Out of 11 films with (11-20) faces, which one comes to an electron affinity of 2.478 eV, within 0.080 eV? We check the candidates one after another with PBEsol in GPAW. From previous calculations, the candidates have these values of band gap:

| candidate | crystal structure | film | band gap (eV) |
|---|---|---|---|
| GaAlSb2(11-20) | R3m | 8.7 Å | 0.61 |
| Na3LiS4(11-20) | P-6m2 | 6.5 Å | 1.16 |
| CaCdGeP2(11-20) | P6_3mc | 4.0 Å | 0.55 |
| In2TeC(11-20) | R3m | 5.9 Å | 0.33 |
| AlGeP(11-20) | P3m1 | 7.8 Å | 0.52 |
| CsNiCl3(11-20) | P6_3/mmc | 14.2 Å | 0.61 |
| BaSrPI(11-20) | R3m | 4.6 Å | 1.39 |
| Cd2AsCl(11-20) | P3m1 | 4.4 Å | 1.74 |
| LaMg2TaO6(11-20) | R-3 | 5.6 Å | 3.45 |
| Ga2AsP(11-20) | R3m | 8.0 Å | 0.91 |
| GaCuSeS(11-20) | P3m1 | 3.9 Å | 1.71 |

For films with (11-20) faces, earlier results show that band gap and electron affinity tend to move in opposite directions: a larger band gap mostly means a smaller electron affinity. We use this to pick the next candidate. CaCdGeP2(11-20) goes first, and its electron affinity comes out at 3.866 eV. That is too high, so the next pick has a larger band gap: Cd2AsCl(11-20), at 1.74 eV. It gives 3.853 eV. The result is above the target, so we turn to a crystal with a larger band gap, namely LaMg2TaO6(11-20) (3.45 eV), which gives 2.512 eV. That settles it: this crystal is the one we were after.